The question is at which strain along [11-20] under uniaxial stress the band gap of AlInP2 (R3m) reaches 1.40 eV, within 0.01 eV. Calculations with PBE in Quantum ESPRESSO answer it. We can run calculations at the following settings only: 0, +0.75, +1.5 and +2.25 %.

At +2.25 %, the first run gives 1.29 eV.
The first run was made at a setting at one end of the range, and its value was too low, so only settings on one side remain. The next run therefore uses +1.5 %, which gives 1.33 eV.
A linear estimate from the last two runs puts the target near +0.19 %. The closest setting that can be used is 0 %. The run there gives 1.40 eV.
The result falls inside the tolerance. The search is complete.

All runs from this section appear in the table below. They are given in the order in which they were made.

```
strain (%),band gap (eV)
2.25,1.29
1.5,1.33
0,1.40
```